## Tuning the mean nearest-neighbour distance of SiSn (P-6m2) by varying the biaxial strain in the (0001) plane

For SiSn (P-6m2), the biaxial strain in the (0001) plane was varied to bring the mean nearest-neighbour distance to 2.4532 Å, within 0.0010 Å. Each run was an LDA calculation in GPAW. Because runs were possible at -2.4, -1.6, -0.8 and 0 % only, the search was restricted to this set of settings.

At 0 %, the first calculation gave 2.4619 Å. At this point the value was too high. From physics, stretching a crystal usually moves its atoms apart. Following this, −1.6 % was run next and gave 2.4454 Å.

The last two runs, joined by a straight line, pointed to about −0.84 %. Since the nearest available setting was −0.8 %, the run was made there. It gave 2.4536 Å. This result was close enough to the target of 2.4532 Å, and the search was stopped after three runs.

The table below gives every run that was made, in the order in which it was done.

| strain (%) | mean nearest-neighbour distance (Å) |
|---|---|
| 0 | 2.4619 |
| −1.6 | 2.4454 |
| −0.8 | 2.4536 |